Here we search 9 crystals of space group I-42m that contain nitrogen for a volume per atom of 10.4 Å³. The tolerance is 0.2 Å³. We calculate one candidate after the other with PBE in VASP 6.6.1.

Here is the mean atomic mass of each candidate. These values are already known.

```
candidate,mean atomic mass (u)
Ga3AlN4,36.52
B4As3N,35.25
B4AsN3,20.02
Ga4SbN3,55.33
ZrNb2N4,47.58
Ga4P3N,48.23
Al3InN4,31.47
AlN,20.49
YAl3N4,28.23
```

To choose, we use what earlier results show for crystals of space group I-42m that contain nitrogen. Those with a higher mean atomic mass mostly have a larger volume per atom as well. We start with B4As3N. The result is 11.6 Å³. We are above the target. So we look for a lower mean atomic mass. Al3InN4, at 31.47 u, gives 11.8 Å³. The rule of thumb fails for Al3InN4. Its result is further from the target. Other things matter besides the mean atomic mass. We go on. We are above the target. So we look for a lower mean atomic mass. YAl3N4, at 28.23 u, gives 12.3 Å³. YAl3N4 moved us away from the target. The mean atomic mass alone does not decide the result. The search continues. We are above the target. So we look for a lower mean atomic mass. AlN, at 20.49 u, gives 10.3 Å³. This is the crystal we were looking for.